## Finding the biaxial strain in its plane that gives BiSbSe3 (single layer) a chosen mean nearest-neighbour distance

Using r2SCAN in VASP, we look for the biaxial strain in its plane at which BiSbSe3 (single layer) has a mean nearest-neighbour distance of 2.8772 Å, give or take 0.0020 Å. In this workflow the setting can take the values 0, +1, +2 and +4 % and nothing in between.

We start at +2 % and obtain 2.8819 Å. The next run uses +1 %. It was chosen because the value so far is too high and because stretching a crystal usually moves its atoms apart. The result is 2.8723 Å. The search ends without a setting inside the tolerance. The target of 2.8772 Å falls between the results of +1 % and +2 %, two neighbouring settings, but neither lands close enough. The better of them is +2 %, at 2.8819 Å. Linear interpolation between the two results gives about +1.5 % for the target.